Which of 8 crystals that contain zirconium has a minimum direct gap of 2.746 eV, within 0.020 eV? We calculate the minimum direct gap for one candidate at a time, with SCAN in GPAW. We take the structures as relaxed with PBE+D3(BJ).

We already know the mean atomic mass for each candidate:

```
candidate  structure  mean atomic mass (u)
ZrHfS4          P2/m                    66
Zr2Se3S        P-3m1                    75
ZrSe2       P4_2/nmc                    83
ZrSnO4         P-3m1                    46
ZrSe2         P2_1/c                    83
CeZrS2O2         R3m                    55
ZrSe2         Pca2_1                    83
ZrSeS           P3m1                    67
```

Among crystals that contain zirconium, a higher mean atomic mass mostly goes with a smaller minimum direct gap, as earlier results show. This guides our next pick.

The search begins with Zr2Se3S, at a minimum direct gap of 1.175 eV. Below the target. Next comes CeZrS2O2, with a lower mean atomic mass of 55 u. It gives 1.337 eV. This is too low. So we pick a crystal with a lower mean atomic mass: ZrSnO4, with 46 u. It gives 2.750 eV. This is within the tolerance of the target, and the search stops after three runs.